## Finding a crystal with a given mean nearest-neighbour distance among crystals that contain titanium

Here we search 17 crystals that contain titanium for one whose mean nearest-neighbour distance comes to 2.3061 Å within 0.0200 Å. Calculations with rev-vdW-DF2 in VASP are run for one candidate at a time. The table below gives the known mean atomic mass of each candidate.

```
candidate    structure  mean atomic mass (u)
TiGe2SbTe5        P3m1                 105.9
TiMo2S6           C2/m                  48.0
TiSe2             Pa-3                  68.6
TiSnSeS3          P3m1                  57.0
TiNbSe4          P-6m2                  76.1
Ti3VC4           Pm-3m                  30.3
TiNiP2Se6           C2                  64.2
TiSn3Se5S3        P3m1                  74.6
Hf2TiSe3S3        P3m1                  82.0
TiSb2O6F2        P-3m1                  38.7
Ti2SbP2       P6_3/mmc                  55.9
TiMo3Se8         P-6m2                  80.6
TiZnCu2S4        I-42m                  46.1
TiMo3Te4Se4         Pm                  96.8
TiReMo2Te8        Pmm2                 120.6
HfTiSe2S2         P2/m                  74.7
TiAl         CsCl type                  37.4
```

Among crystals that contain titanium, earlier results show that the mean nearest-neighbour distance is mostly larger when the mean atomic mass is higher. This guided which candidate we tried.

We begin the search with TiGe2SbTe5 and obtain a mean nearest-neighbour distance of 2.8885 Å.

The result is above the target. Following the rule of thumb, we turn to a lower mean atomic mass and try TiZnCu2S4 (46.1 u), which gives 2.3026 Å.

This crystal fulfils the target of 2.3061 Å. It is the one we were looking for, found after two runs.